# Candidates for a given refractive index among crystals of space group R3m

Among 10 crystals of space group R3m, a crystal with a refractive index of 3.572, within 0.060, is sought. Candidates are calculated one after the other with PBEsol in VASP 6.6.1.

For each candidate, the minimum direct gap has been determined in earlier calculations. These values are collected in the table below.

```
candidate,minimum direct gap (eV)
ZrGe2SnO6,2.649
ScAlB2N4,2.688
MgZnTeSe,1.523
KNbS3,1.391
Al2O3,4.069
CaZnO2,1.599
ScAlSb2O6,3.143
TiSiC2,1.357
NaAsSe2,1.233
NaNbO3,3.228
```

Among crystals of space group R3m, a larger minimum direct gap has mostly been found together with a lower refractive index in earlier results. The choice of the next candidate is guided by this.

1. A first calculation was made for NaNbO3, giving 2.309.
2. To bring the result up, a candidate with a smaller minimum direct gap is needed. The next calculation is for KNbS3, with a minimum direct gap of 1.391 eV, and gives 3.556.

This is the crystal that was looked for, and no further candidates are examined. In total, two runs were required.